Search over share of In replaced by Al for a target band gap of In8Sb7As (Fmm2)

Calculations with LAK in VASP were used to find at which share of In replaced by Al the band gap of In8Sb7As (Fmm2) came to 1.098 eV, within 0.070 eV. Before these calculations, all structures were relaxed with PBEsol. The calculations could be set up only at the following settings: 0, 25, 50, 87.5 and 100 %.

The starting point was 25 %, where the value came out as 0.786 eV. The result lay below the target, and a second point was needed to find the direction. At 87.5 % the value was 1.606 eV.

From the last two runs, a linear estimate placed the target near 49 %. The closest setting that could be used was 50 %, where the value was 1.127 eV. This met the target within the tolerance. In all, three runs were made.